At what biaxial strain in the (0001) plane does the minimum optical phonon frequency of VB2 (P6/mmm) come to 491 cm⁻¹ within 1 cm⁻¹? I determined this with PBEsol calculations in Quantum ESPRESSO. The available runs cover -2.4, -1.6, -0.8 and 0 % and nothing in between.

At 0 % the result is 487 cm⁻¹. My first run used a setting at one end of the available range, and the value came out too low. That left only the settings on one side. I ran -1.6 % next, and it gave 501 cm⁻¹.

A linear estimate gives about -0.46 %. The nearest available setting is -0.8 %, and there the value is 494 cm⁻¹. The search ends without a match. The target, 491 cm⁻¹, falls between the results for the neighbouring settings -0.8 % and 0 %, and neither of them is close enough. I list -0.8 % as the nearest, with 494 cm⁻¹. Interpolating linearly between the two, I would expect the target at about -0.46 %.

All runs described above are listed below in the order I made them.

| strain (%) | min. optical phonon at Γ (cm⁻¹) |
|---|---|
| 0 | 487 |
| -1.6 | 501 |
| -0.8 | 494 |